Which of these 9 crystals of four elements reaches a shear modulus of 27.38 GPa, within 2.00 GPa? Candidates are calculated singly with MACE-MPA-0 in MACE. From earlier calculations, the candidates have the following values of volume per atom.

| candidate | structure | volume per atom (Å³) |
|---|---|---|
| Si7GeSnC7 | R3m | 12.334 |
| MgCdSi2P4 | I-4 | 21.552 |
| Y2CuAgO4 | P-3m1 | 16.550 |
| Mg2HfSnO6 | R3 | 11.763 |
| ZnCd2HgSe4 | Pm | 28.670 |
| Mg2ZnCdO4 | I4/mmm | 10.937 |
| PtRu3Si2Ge2 | Amm2 | 14.252 |
| CsBa2AsCl2 | P-6m2 | 39.340 |
| KCeTiO4 | P4/nmm | 14.505 |

Earlier results for crystals of four elements show that a larger volume per atom mostly goes with a lower shear modulus. This guides the choice.

Candidate 1 is KCeTiO4, which gives 43.41 GPa.

The result is above the target, so we move to a larger volume per atom and take MgCdSi2P4, at 21.552 Å³. Result: 30.83 GPa.

Since the value is too high, ZnCd2HgSe4 follows, its volume per atom being larger at 28.670 Å³. It yields 15.09 GPa.

Solution. To reach 27.38 GPa, the wanted crystal would need a volume per atom between 21.552 Å³ and 28.670 Å³, as follows from the results and the search rule. No untried candidate falls in this interval, and the search closes here. The closest value obtained was 30.83 GPa, for MgCdSi2P4.